I look for the biaxial strain in the (0001) plane that gives RuMo (WC type) a density of states near the Fermi level of 0.97 states/eV per atom, within 0.01 states/eV per atom. Method: PBEsol, run in Elk. The available settings are -1.2, 0, +1.2 and +2.4 %, and nothing in between.

I begin with 0 % and get 0.89 states/eV per atom. Too low, direction unknown. I try +1.2 % and get 0.97 states/eV per atom. That meets the target of 0.97 states/eV per atom, and I end the search.